Which of these 11 mercury-doped crystals has a change in volume per atom of 1.984 %, give or take 0.200 %? We work through them one by one with MACE-MPA-0 runs in MACE.

Each candidate's distance to the site's neighbours is known from previous calculations and listed below.

```
candidate	crystal structure	defect	mean distance to neighbours (Å)
BeAuSb	P6_3mc	Hg-doped, cell of 24 atoms	2.753
AlIn3O6	R3	Hg-doped, cell of 40 atoms	2.426
Zn4SeS3	R3m	Hg-doped, cell of 32 atoms	2.546
Al2Ga3As5	Imm2	Hg-doped, cell of 30 atoms	2.650
AlGaIn2Sb3As	Cm	Hg-doped, cell of 32 atoms	2.774
BP	zinc blende	Hg-doped, cell of 54 atoms	2.341
ScGaCu2O4	P-3m1	Hg-doped, cell of 32 atoms	2.344
GaInP2	Pmn2_1	Hg-doped, cell of 32 atoms	2.572
Na3BN2	P2_1/c	Hg-doped, cell of 24 atoms	2.037
Sc3Al2InN6	P3m1	Hg-doped, cell of 36 atoms	2.270
LiTaO3	R3c	Hg-doped, cell of 40 atoms	2.438
```

Earlier work on mercury-doped crystals suggests a rule of thumb: where the distance to the site's neighbours is larger, the change in volume per atom is mostly smaller. We follow it here.

Hg-doped BeAuSb goes first and gives 0.860 %. Below target. Next is Hg-doped Al2Ga3As5, with a smaller distance to the site's neighbours (2.650 Å). Result: 1.951 %. So this crystal is the one the search was after. Done after two runs.